## On the share of Mn replaced by Mg at which MnNi2Sn (Heusler) attains a prescribed volume per atom

The question is at which share of Mn replaced by Mg the volume per atom of MnNi2Sn (Heusler) reaches 14.307 Å³, to within 0.040 Å³. Calculations with VASP at the PBE level are used to answer it. Calculations are, however, available only at 0, 25, 50, 75 and 100 %, so the answer must be drawn from these settings alone.

We begin at 25 %, which gives 14.085 Å³. The result lies below the target, but one run cannot indicate the direction to move. A second run at 0 % gives 13.899 Å³. A straight line through the last two runs reaches the target at about 55 %. The nearest available setting is 50 %, which gives 14.310 Å³. With the target met to within the tolerance, nothing further is required.